# A search of crystals of space group Pmm2 for a given density of states near the Fermi level

The density of states near the Fermi level is to be calculated with r2SCAN+SOC in the unnamed plane-wave code, one crystal at a time, until one of 10 crystals of space group Pmm2 is found with a value of 0.49 states/eV per atom, within 0.01 states/eV per atom. Structural relaxation was not part of these runs. It had been done before, with r2SCAN. As a guide, the mean atomic mass of each candidate, already known, is listed in the following table.

<table>
<tr><th>candidate</th><th>mean atomic mass (u)</th></tr>
<tr><td>Si5Pb3</td><td>95.3</td></tr>
<tr><td>Pt2WMo</td><td>167.5</td></tr>
<tr><td>Zn3Ga2Ag3</td><td>82.4</td></tr>
<tr><td>TaWAs2</td><td>128.7</td></tr>
<tr><td>Zn3Ag3Pb2</td><td>116.8</td></tr>
<tr><td>Zn3Ag3Sn2</td><td>94.6</td></tr>
<tr><td>Zn3Ag3Ge2</td><td>83.1</td></tr>
<tr><td>TaPt2Mo</td><td>166.8</td></tr>
<tr><td>Zn3Ag3Si2</td><td>72.0</td></tr>
<tr><td>AlPt2Mo</td><td>128.3</td></tr>
</table>

The choice of candidates is guided by a trend seen in earlier results for crystals of space group Pmm2: where the mean atomic mass is higher, the density of states near the Fermi level is mostly higher as well.

1. TaWAs2 is calculated first, and its density of states near the Fermi level is 0.40 states/eV per atom.
2. The result lies below the target, which points to a higher mean atomic mass. The next candidate is TaPt2Mo, with 166.8 u, and it gives 0.45 states/eV per atom.
3. Because the last result falls short of the target, Pt2WMo is taken next for its higher mean atomic mass of 167.5 u. Its result is 0.63 states/eV per atom.

The search ends here without a match. From the results so far and the rule that guided the search, the wanted crystal should have a mean atomic mass between 166.8 u and 167.5 u, but none of the untried candidates falls in that range. The closest result was that of TaPt2Mo, with 0.45 states/eV per atom.